The target is a volume per atom of 11.60 Å³ for AlNi (CsCl type), with a tolerance of 0.03 Å³. We vary the biaxial strain in the (111) plane and compute each setting with PBEsol in Quantum ESPRESSO. Runs are possible only at -1.5, -0.75, 0, +0.75 and +1.5 %, and the search therefore stays within this set.

Starting at +0.75 %, we find 11.85 Å³. The current value is too high. Since stretching a crystal usually gives it more volume, the search moves to 0 %, which gives 11.72 Å³. Drawing a straight line through the last two results, we expect the target at about -0.69 %. The run at -0.75 %, the nearest setting, yields 11.58 Å³. With this result inside the tolerance around the target of 11.60 Å³, the search concludes after three runs.